In this exercise we look among 11 crystals of space group Pm for one with a density of 3.631 g/cm³, within 0.100 g/cm³. The density is calculated for one candidate at a time with GFN1-xTB in tblite 0.8.0.

For each candidate we already know the mean atomic mass, as listed below.

| candidate | mean atomic mass (u) |
|---|---|
| Si8GeSnC10 | 26.8 |
| AlGa2As3 | 65.2 |
| Ga8Sb2As3P3 | 69.9 |
| SiC | 20.0 |
| Al5GaP6 | 32.5 |
| Al3GaIn4As2P6 | 59.1 |
| AlGa2BAs4 | 59.6 |
| Si4Ge3C | 42.8 |
| AlGa5As5N | 63.7 |
| B2PN | 16.7 |
| SiGe10Sn | 72.8 |

Earlier results for crystals of space group Pm show that those with a higher mean atomic mass mostly have a higher density, and we use this to guide the choice of candidates. We begin the search with Al5GaP6, obtaining a density of 2.503 g/cm³. Because the value is below the target, we look for a higher mean atomic mass and take Al3GaIn4As2P6 (59.1 u). Its result is 4.082 g/cm³. Because the value is above the target, we look for a lower mean atomic mass and take Si4Ge3C (42.8 u). Its result is 3.591 g/cm³. This is the crystal we wanted, found after three runs.